At what biaxial strain in the (0001) plane does the volume per atom of Ge7C (P3m1) reach 20.661 Å³, to within 0.060 Å³? We answer this with calculations using r2SCAN in VASP. The setting cannot be varied freely here, because results can be obtained at -1.6, -0.8, 0, +0.8 and +1.6 % and at no other values.

At 0 %, the starting point, the result is 20.112 Å³. At this stage the value is too low. It is known that stretching a crystal usually gives it more volume, and so the setting +0.8 % should bring the value closer to the target. The run gives 20.388 Å³. A straight line through the last two runs reaches the target at about +1.59 %. The nearest available setting is +1.6 %, and it gives 20.674 Å³. This is within the tolerance of the target, so the search ends here.

The table below lists all the runs described above, in the order in which they were made.

| strain (%) | volume per atom (Å³) |
|---|---|
| 0 | 20.112 |
| 0.8 | 20.388 |
| 1.6 | 20.674 |